To find the strain along [100] under uniaxial stress for which the minimum direct gap of Ge4Se3S (Pmc2_1) is 0.88 eV (within 0.01 eV), I ran a series of rev-vdW-DF2 calculations in VASP 6.6.1. Only -3, -2, -1 and 0 % can be used as settings.

Starting at -1 %, I obtain 0.93 eV. Because the result is too high and a single point gives no direction, the next run was at -2 %. It yields 0.88 eV. That is close enough to the target of 0.88 eV, and no further runs were needed.